### Tuning the mean nearest-neighbour distance of Ca2MgZn3O6 (R3) by adjusting the biaxial strain in the (0001) plane

The target is a mean nearest-neighbour distance of 2.0093 Å for Ca2MgZn3O6 (R3), to within 0.0009 Å. Runs with PBE in VASP 6.6.1 at different values of the biaxial strain in the (0001) plane are used to locate it. We were able to run the calculations at -3, -2, -1 and 0 %, and at no other settings.

The first run, at 0 %, gives 2.0283 Å. Because stretching a crystal usually moves its atoms apart, a result that is too high tells us which side of the range to try next. We therefore choose −1 % and obtain 2.0220 Å.

Based on a linear estimate through the last two runs, the target should lie at about −3.0 %. At −3 %, the nearest available setting, the result is 2.0097 Å. This is within the tolerance, and the search ends with three runs in total.